Selecting from films that contain oxygen a crystal with a required electron affinity

The question in this section is which of 11 films that contain oxygen has an electron affinity of 5.14 eV, to within 0.09 eV. The electron affinity was calculated one candidate at a time with PBE+D3 in GPAW. Before these calculations, the structures were relaxed using a different method, PBEsol.

The following table shows the band gap of each candidate, which was obtained in earlier calculations.

```
candidate         crystal structure    film  band gap (eV)
Al3Cu2AgO6(100)                C2/m   6.5 Å          0.220
GaInO3(0001)                    R-3  14.1 Å          1.742
Lu2O3(0001)                   P-3m1  11.3 Å          3.752
Ga2O3(100)                     C2/m  17.9 Å          2.284
CdO(110)                zinc blende   5.4 Å          0.787
BeO(001)                   P4_2/mnm  12.1 Å          5.488
Si2N2O(110)                  Cmc2_1   9.4 Å          3.671
CeO2(111)                  fluorite   6.2 Å          1.895
SiO2(001)                  P4_12_12   7.0 Å          3.951
BiAsO4(001)                  I4_1/a   5.8 Å          2.608
Mg2ZnCdO4(11-20)               P3m1   5.0 Å          1.819
```

Previous results indicate that, for films that contain oxygen, those with a larger band gap tend to have a smaller electron affinity. I used this to select the candidates. The first candidate is SiO2(001), and its electron affinity comes out as 3.84 eV. As this is too low, a crystal with a smaller band gap was needed, and Ga2O3(100), at 2.284 eV, gives 4.73 eV. Based on a straight line through the last two results, the band gap needed is about 1.516 eV. The closest remaining candidate is GaInO3(0001) (1.742 eV), giving 4.53 eV. For GaInO3(0001) the value went the wrong way, which shows that the band gap does not decide everything. The search carries on from here. Since the result is too low, I moved to CdO(110), whose band gap is smaller at 0.787 eV, and this gives 4.73 eV. The value is below the target, so the next candidate has a smaller band gap. This is Al3Cu2AgO6(100) (0.220 eV), which gives 5.19 eV. As this falls within the tolerance, this crystal is the one sought, and no further crystals were examined.